## Pressure required for a target lattice parameter c of NbAlO4 (P-4m2)

The pressure is sought at which NbAlO4 (P-4m2) has a lattice parameter c of 5.1172 Å within 0.0100 Å. Each run is a CHGNet 0.3.0+D3(BJ) calculation in the chgnet package. The accessible settings are limited to 0, 5, 10 and 20 GPa.

First run: 0 GPa, with 5.1950 Å. Because pressure usually shortens the lattice parameters, a value that is too high calls for a move to 10 GPa. That setting gives 5.0462 Å. The last two runs, joined by a straight line, reach the target at about 5.2 GPa. The run at 5 GPa, the nearest setting, yields 5.1141 Å. The result is within the tolerance, so the search stops here, after three runs.

All runs described above, in order of execution:

| pressure (GPa) | c (Å) |
|---|---|
| 0 | 5.1950 |
| 10 | 5.0462 |
| 5 | 5.1141 |